## Finding the strain along [0001] under uniaxial stress that gives V2CN (P-3m1) a set density of states near the Fermi level

The density of states near the Fermi level of V2CN (P-3m1) depends on the strain along [0001] under uniaxial stress. We look for the setting that gives 0.877 states/eV per atom, within 0.005 states/eV per atom. Each run uses PBEsol in Quantum ESPRESSO. Only a fixed set of settings is available: -2, -1, 0, +1 and +2 %.

We start at 0 %. The result is 0.822 states/eV per atom. This is below the target. We do not yet know the direction, so a second run at -1 % follows. It yields 0.804 states/eV per atom. Fit a straight line to the last two points. It predicts the target at about +3.1 %. At +2 %, the nearest setting, we obtain 0.879 states/eV per atom. This lies within the tolerance of the target, so the search ends.